I ran optB88-vdW in SIESTA 5.4.2 to find the biaxial strain in the (0001) plane at which CoH2O2 (P-3m1) reaches a volume per atom of 7.89 Å³. The tolerance was 0.01 Å³. The settings available to me are -1.6, -0.8, 0, +0.8 and +1.6 %, and nothing in between.

The first run, at −0.8 %, gives 7.68 Å³. Right now the value is too low. Since stretching a crystal usually gives it more volume, I moved to 0 %. The value there is 7.75 Å³.

A linear estimate through the last two runs points to about +1.60 %. +1.6 % is the nearest setting available, and it gives 7.89 Å³. That is within the tolerance, so the search stops here.